# Screening crystals of space group C2/m for a target value of formation energy

We seek, among 8 crystals of space group C2/m, a crystal with a formation energy of −0.9588 eV/atom to within 0.0500 eV/atom. Each candidate is calculated in turn with SevenNet-l3i5, using SevenNet 0.13.0. For each of the candidates, the mean nearest-neighbour distance has been determined in previous calculations. The values are as follows.

| candidate | mean nearest-neighbour distance (Å) |
|---|---|
| ScGaN2 | 2.16 |
| CoNiAu2Sn4 | 2.64 |
| ScAlN2 | 2.09 |
| AlIn6N7 | 2.23 |
| Sc2Al2InN5 | 2.10 |
| Sr2TaSnO6 | 2.14 |
| ScInN2 | 2.29 |
| Bi4PClO4 | 2.40 |

For crystals of space group C2/m, earlier results suggest a simple guide: a larger mean nearest-neighbour distance usually comes with a higher formation energy. The choice of candidates follows this rule. The search starts with ScAlN2, and the result is −1.5091 eV/atom. Being too low, this points towards a larger mean nearest-neighbour distance. The candidate AlIn6N7, with a mean nearest-neighbour distance of 2.23 Å, gives 0.1320 eV/atom. Taking the last two results as lying on a straight line, one expects the target near a mean nearest-neighbour distance of 2.14 Å. We therefore calculate Sr2TaSnO6, whose mean nearest-neighbour distance of 2.14 Å is the closest left, and obtain −2.5554 eV/atom. The last two results, read as a straight line, place the target at a mean nearest-neighbour distance of about 2.19 Å. This points to ScGaN2, the nearest of the remaining candidates at 2.16 Å, which gives −0.9879 eV/atom. The value lies within the tolerance, so this is the crystal the search was meant to find.